# The formation energy of crystals of space group I4/mcm that contain fluorine: looking for a match

Among 9 crystals of space group I4/mcm that contain fluorine, we are looking for one whose formation energy is -1.8873 eV/atom, to within 0.0500 eV/atom. Each candidate is calculated in turn with PBEsol in VASP 6.6.1.

For each candidate, the mean nearest-neighbour distance is already known from earlier calculations. The values are collected in the following table.

| candidate | mean nearest-neighbour distance (Å) |
|---|---|
| CsHF2 | 1.627 |
| AgAuF4 | 2.045 |
| Na3SeO4F | 2.003 |
| Tl3SeO4F | 2.161 |
| AlTlF4 | 1.986 |
| CsAgF3 | 2.314 |
| RbAgF3 | 2.326 |
| KHF2 | 1.545 |
| K3SeO4F | 2.128 |

Earlier results for crystals of space group I4/mcm that contain fluorine show that those with a larger mean nearest-neighbour distance mostly have a higher formation energy as well. We use this to guide the choice among the candidates.

1. Starting with KHF2, we find a formation energy of -2.3316 eV/atom.
2. The result is below the target. We therefore move to a larger mean nearest-neighbour distance and try CsHF2 (1.627 Å), which gives -2.3298 eV/atom.
3. That is too low, so next we take a crystal with a larger mean nearest-neighbour distance: AlTlF4, whose mean nearest-neighbour distance is 1.986 Å. It gives -2.9906 eV/atom.
4. AlTlF4 did not behave as the rule of thumb suggested: its result moved away from the target. So the mean nearest-neighbour distance is not the whole story, and we keep searching. We are too low, which points to a crystal with a larger mean nearest-neighbour distance. With 2.326 Å, RbAgF3 fits, and it gives -1.8786 eV/atom.

With that, this crystal meets the target of -1.8873 eV/atom, and no further candidates need checking.